This search looks for the share of P replaced by As that brings the Poisson's ratio of Al3In2P5 (Imm2) to 0.307 (tolerance 0.001). Calculations use MACE-MPA-0 in MACE. The available settings are limited to 40, 60, 80 and 100 %, and the answer must be sought among these.

Run 1 at 80 % gives 0.311. That is too high, and one run doesn't show which way to go, so we tried 60 % next. It gives 0.310. Good direction, too small a step. Going further to 40 % gives 0.307. Close enough to 0.307, so we're done.